We search 12 crystals of space group Fdd2 for a minimum direct gap of 5.528 eV, within 0.070 eV, calculating one candidate at a time with PBEsol in GPAW 26.7.0.

Our starting point is the mean atomic mass of each candidate, listed below.

```json
[
  {"candidate": "Cs2Te", "mean atomic mass (u)": 131.1},
  {"candidate": "Sr3As2", "mean atomic mass (u)": 82.5},
  {"candidate": "P2O5", "mean atomic mass (u)": 20.3},
  {"candidate": "Ag2O3", "mean atomic mass (u)": 52.7},
  {"candidate": "As2O5", "mean atomic mass (u)": 32.8},
  {"candidate": "Sr3Sb4", "mean atomic mass (u)": 107.1},
  {"candidate": "Sr3P4", "mean atomic mass (u)": 55.3},
  {"candidate": "P2Se5", "mean atomic mass (u)": 65.3},
  {"candidate": "HfP2S6", "mean atomic mass (u)": 48.1},
  {"candidate": "As2Se5", "mean atomic mass (u)": 77.8},
  {"candidate": "TiP2S6", "mean atomic mass (u)": 33.6},
  {"candidate": "Sb2Se5", "mean atomic mass (u)": 91.2}
]
```

Among crystals of space group Fdd2, a higher mean atomic mass mostly goes with a smaller minimum direct gap, according to earlier results. This guides our next pick.

Our first choice, As2Se5, yields 1.511 eV. Since the value lies below the target, we move to a lower mean atomic mass and take P2O5, at 20.3 u. It yields 5.520 eV. The result lies within the tolerance of the target, which makes this the crystal we seek.